### Data for films with (001) faces: locating a given ionisation energy

An ionisation energy of 5.07 eV, to within 0.07 eV, is sought among 12 films with (001) faces. Each candidate in turn is calculated with PBE in the unnamed plane-wave code. For each candidate, the band gap is already known from previous calculations and is tabulated below.

```
candidate,crystal structure,film,band gap (eV)
MnMoO4(001),P2/c,9.9 Å,0.85
Mg2ZnO3(001),Immm,18.2 Å,1.49
Sr2Ca3Br10(001),–,"11 Å, Sr at the surface",4.08
KSbSe2(001),P2/c,6.3 Å,1.10
Si2SnO6(001),–,"8 Å, Sn at the surface",0.22
Al2O3(001),C2/m,16.5 Å,2.83
HfO2(001),rutile,19.4 Å,3.67
ZnSnO3(001),C2/m,15.3 Å,1.66
MgTe(001),rock salt,9.0 Å,0.52
RbF(001),rock salt,23.0 Å,4.88
SrLiSbS3(001),P2_1/c,12.1 Å,1.84
Fe2TeO6(001),P4_2/mnm,17.9 Å,0.15
```

In earlier results for films with (001) faces, a higher ionisation energy was mostly found where the band gap was larger. This relation, limited to films with (001) faces, is used to select candidates.

First, HfO2(001) is calculated, giving an ionisation energy of 5.69 eV.

This is too high, so the next candidate has a smaller band gap: Al2O3(001), with 2.83 eV. It gives 6.54 eV.

This goes against the rule of thumb: Al2O3(001) lies further from the target, showing that band gap is not the whole story. The search goes on. Since the result exceeds the target, Si2SnO6(001) is chosen next for its smaller band gap of 0.22 eV. Its value is 4.68 eV.

A straight line through the last two results puts the target at a band gap of about 0.77 eV. Of the candidates left, MnMoO4(001) comes closest (0.85 eV), and it gives 5.63 eV.

A linear estimate based on the last two results puts the required band gap at about 0.48 eV. The nearest candidate left is MgTe(001), with 0.52 eV, and the calculation gives 5.04 eV.

This crystal matches the target within the tolerance and is the one sought.